At what strain along [0001] under uniaxial stress does the mean nearest-neighbour distance of AlInCdO4 (R3m) come to 1.988 Å, give or take 0.001 Å? This search answers the question with PBEsol calculations run in the unnamed code. Runs are available at -1.5, -1, -0.5 and 0 % and at no other settings.

At 0 %, the starting point, the calculation yields 1.995 Å.

The value obtained so far is too high. Since stretching a crystal usually moves its atoms apart, the next run uses −1 %, which gives 1.989 Å. That is within the tolerance, and the search stops here, after two runs in total.